This search asks at which biaxial strain in its plane W2MoSe3S3 (single layer) reaches a band gap of 1.429 eV, within 0.030 eV. SIESTA with PBEsol supplies the values. The crystal structures come from an earlier relaxation with PBE. Only the settings 0, +1, +2 and +3 % are available for a run, and the search stays within them.

A first run at +2 % returns 1.220 eV. We need a second point, because the value is too low and one run does not show the way. At 0 % we get 1.652 eV. A linear estimate from the last two runs puts the target near +1.0 %. We run the nearest available setting, +1 %, and obtain 1.442 eV. With this value inside the tolerance, no further run is needed.

The table below lists every run described above, in the order in which we make them.

| strain (%) | band gap (eV) |
|---|---|
| 2 | 1.220 |
| 0 | 1.652 |
| 1 | 1.442 |